### The biaxial strain in the (0001) plane at which Al3P2N (P3m1) reaches a target band gap

The question here is which biaxial strain in the (0001) plane sets the band gap of Al3P2N (P3m1) to 0.48 eV, within 0.02 eV, and we answer it with r2SCAN calculations in VASP. Calculations are possible at -3, -1.5, 0, +1.5 and +3 % and at no intermediate or further settings.

The first run, at 0 %, gives 0.59 eV.
To find the direction from a value that is too high, we add a run at +1.5 %, which yields 0.68 eV.
A straight line through the last two runs reaches the target at about -1.8 %. The nearest available setting is -1.5 %, and it gives 0.47 eV.
The value falls within the tolerance, and the search concludes here.